Dependence of the effective electron mass of Sr2MgWO6 (I4/m) on biaxial strain in the (001) plane

For Sr2MgWO6 (I4/m), the biaxial strain in the (001) plane was sought at which the effective electron mass equals 1.278 mₑ to within 0.004 mₑ, using the unnamed plane-wave code with PBE. Of all conceivable settings, runs are possible only at -3, -2, -1 and 0 %.

Starting at 0 % gave 1.230 mₑ. The first run was made at the extreme end of the available settings, and its result was too low. Only settings on one side therefore remain, and -1 % was taken next. It gave 1.254 mₑ. A straight line through the last two runs reaches the target at about -2.0 %. The nearest available setting, -2 %, gave 1.276 mₑ. At -2 %, the result of 1.276 mₑ satisfies the target of 1.278 mₑ. In total, three runs were needed.

The sequence of runs is reproduced in the table that follows.

```json
[
  {"strain (%)": 0, "electron mass (mₑ)": 1.230},
  {"strain (%)": -1, "electron mass (mₑ)": 1.254},
  {"strain (%)": -2, "electron mass (mₑ)": 1.276}
]
```